Search over biaxial strain in the (001) plane for a chosen mean nearest-neighbour distance of Cu2ZnSnSe4 (I-42m)

This search looks for the biaxial strain in the (001) plane that brings the mean nearest-neighbour distance of Cu2ZnSnSe4 (I-42m) to 2.431 Å, to within 0.001 Å, using PBEsol calculations in GPAW. Runs are available only at the following settings: -1.6, -0.8, 0, +0.8 and +1.6 %.

The initial run is made at 0 % and gives 2.422 Å.

The result is too low, and because stretching a crystal usually moves its atoms apart, the search moves to +1.6 %. This run gives 2.431 Å. With this result inside the tolerance, the workflow finishes after two runs.